Determination of the biaxial strain in its plane at which ZnCl2 (single layer) attains a specified maximum zone-centre phonon frequency without LO shift

Calculations with PBEsol, carried out in GPAW, were used to determine the biaxial strain in its plane at which the maximum zone-centre phonon frequency without LO shift of ZnCl2 (single layer) equals 270.1 cm⁻¹ within 0.7 cm⁻¹. Results exist for the settings -0.75, 0, +0.75 and +1.5 % only. Intermediate settings were not computed.

Starting at 0 %, the value obtained is 279.6 cm⁻¹. As the result exceeds the target and its dependence is not yet known, a further run is made at −0.75 %. It gives 284.2 cm⁻¹.

From the last two points, a linear estimate puts the target at roughly +1.55 %. The nearest setting is +1.5 %, where the result is 270.4 cm⁻¹. With this result the target of 270.1 cm⁻¹ is met within the tolerance, and the search ends.